Sought: the biaxial strain in the (0001) plane at which the mean nearest-neighbour distance of Si4C (R3m) reaches 2.0904 Å, within 0.0005 Å. This is answered by calculations with r2SCAN in VASP 6.6.1. Calculations are possible at -0.5, 0, +0.5 and +1 % and at no other setting.

The first run is made at 0 %. Result: 2.0930 Å. So far the result is too high. It is known that stretching a crystal usually moves its atoms apart. The next setting was therefore -0.5 %, which gave 2.0903 Å. This is close enough to the target. The search was completed in two runs. For exactly 2.0904 Å, interpolation gives about -0.481 %.